For H5C7 (P2_1), the minimum direct gap is to be brought to 2.14 eV within 0.02 eV by choosing the pressure. Runs use optB88-vdW in SIESTA 5.4.2. The choice is restricted to 0, 1.5, 3 and 6 GPa.

At 0 GPa, the first calculation gives 2.53 eV.
The first run used the setting at one end of the range, and its value was too high. Only settings on one side remain, so 1.5 GPa is next. It gives 2.40 eV.
Right direction, too short a step. At 6 GPa, further on, the value is 2.15 eV.
That is within the tolerance, so the search ends here.